The question was which of 11 crystals that contain nitrogen has an elastic constant C12 of 64.64 GPa, within 4.00 GPa. The elastic constant C12 was calculated with PBEsol in VASP, for one candidate at a time.

Listed below is the volume per atom of each candidate, taken from earlier calculations.

```
candidate  structure  volume per atom (Å³)
Co2BrN         P-4m2                  13.6
SrMg2N2         P4mm                  16.2
ZnCdC2N4        R-3m                  11.8
Sc2AlInN4      P-4m2                  13.5
ScCu2IN2       P-6m2                  14.1
RbN3          P4/mmm                  19.2
BaTaNO2       P4/mmm                  13.7
Na2AgN        P4/mmm                  23.2
Cu2AgN        P4/mmm                  15.1
TiNb2CN2       P-6m2                  10.5
Sc2AlN3       I4/mmm                  10.4
```

For crystals that contain nitrogen, a larger volume per atom has been found in earlier results to go mostly with a lower elastic constant C12. The choice was guided by this.

First, SrMg2N2 was calculated, with a result of 14.18 GPa. Too low, so the search moved to a smaller volume per atom, choosing Sc2AlInN4 at 13.5 Å³. It gave 83.11 GPa. By a linear estimate through the last two results, the target lies at a volume per atom of about 14.2 Å³. Among the remaining candidates, ScCu2IN2 is closest, at 14.1 Å³, and gave 95.32 GPa. The result for ScCu2IN2 moved away from the target, against the rule of thumb, so the volume per atom is not all that counts. The search was continued. To bring the result down, Cu2AgN was taken next, as its volume per atom of 15.1 Å³ is larger. It gave 64.64 GPa. The tolerance is met, so this is the crystal that was being looked for.